At which pressure does the lattice parameter a of CaO (rock salt) come to 4.683 Å, within 0.006 Å? Calculations with LDA in CP2K 2026.2 are used to answer this. Only the settings 0, 4, 8 and 12 GPa were available for the runs.

Starting at 0 GPa, the calculation gives 4.732 Å. The value so far is too high. Since pressure usually shortens the lattice parameters, the next setting is 8 GPa, which gives 4.642 Å. A straight line through the last two runs reaches the target at about 4.4 GPa. The nearest available setting is 4 GPa, which gives 4.684 Å. With this value inside the tolerance, the search stops after three runs.